Here I look among 10 films with (10-10) faces for one with a surface energy of 2.14 J/m² within 0.08 J/m², calculating each candidate in turn with PBE in GPAW.

The table below shows the mean nearest-neighbour distance for every candidate, taken from earlier calculations.

```
candidate	crystal structure	film	mean nearest-neighbour distance (Å)
ZnTe(10-10)	wurtzite	11.3 Å	2.618
HfSiO4(10-10)	P6_3mc	5.1 Å	1.710
CaGa2(10-10)	P6_3/mmc	3.9 Å	2.708
TiWN2(10-10)	P-3m1	9.9 Å	2.056
TiNbC2(10-10)	R-3m	4.5 Å	2.029
TlSe(10-10)	P6_3/mmc	9.0 Å	2.937
Mg3Cd3Te2SeS3(10-10)	P31m	19.5 Å	2.537
Fe2Si(10-10)	P-3m1	13.6 Å	2.374
BaTaS3(10-10)	P6_3/mmc	6.0 Å	2.627
MoC(10-10)	NiAs type	7.6 Å	2.134
```

I choose using a trend from earlier results for films with (10-10) faces: where the mean nearest-neighbour distance is larger, the surface energy is mostly lower.

I begin with CaGa2(10-10) and get a surface energy of 0.92 J/m². The value is too low, so the next candidate is Fe2Si(10-10), with a smaller mean nearest-neighbour distance of 2.374 Å. It yields 2.14 J/m². The result is within the tolerance, so this is the crystal I wanted.